## Searching crystals of space group Cm that contain nitrogen for a given Young's modulus

To find which of 9 crystals of space group Cm that contain nitrogen reaches a Young's modulus of 115 GPa (within 10 GPa), I calculated candidates one after the other using PET-OMat-S in UPET 0.3.1. I have listed the volume per atom for every candidate below, as known from earlier calculations.

\begin{tabular}{lr}
\hline
candidate & volume per atom (Å³) \\
\hline
Ta2W4CN5 & 10.612 \\
YSc2AlIn2N6 & 14.857 \\
ScAl2Ga2InN6 & 12.514 \\
Al3Ga3As2N4 & 14.550 \\
GaIn2N3 & 14.549 \\
ScAl4GaN6 & 11.394 \\
HfGeSn2N4 & 15.873 \\
B4PN3 & 7.299 \\
Al3Ga3Sb2N4 & 15.493 \\
\hline
\end{tabular}

To choose, I relied on what earlier results show for crystals of space group Cm that contain nitrogen: where the volume per atom is larger, the Young's modulus is mostly lower.

I started with Al3Ga3As2N4, which gave 147 GPa. With the result too high, YSc2AlIn2N6 came next because of its larger volume per atom (14.857 Å³). It gave 118 GPa. That matches the target of 115 GPa, so the search among the crystals ended here after two runs.